The biaxial strain in the (10-10) plane giving AlCuO2 (P6_3/mmc) a minimum optical phonon frequency of 69.69 cm⁻¹ (within 0.60 cm⁻¹) is sought. Each run uses PBEsol in Quantum ESPRESSO 7.5. Runs are available only at -0.8, 0, +0.8 and +1.6 %.

Start at 0 %. Result: 74.58 cm⁻¹. High by more than the tolerance. Second point at +0.8 %: 78.48 cm⁻¹. A line through the last two results gives about -1.00 %. Nearest setting is -0.8 %, result 69.85 cm⁻¹. Result 69.85 cm⁻¹ at -0.8 %, within tolerance. Search ends.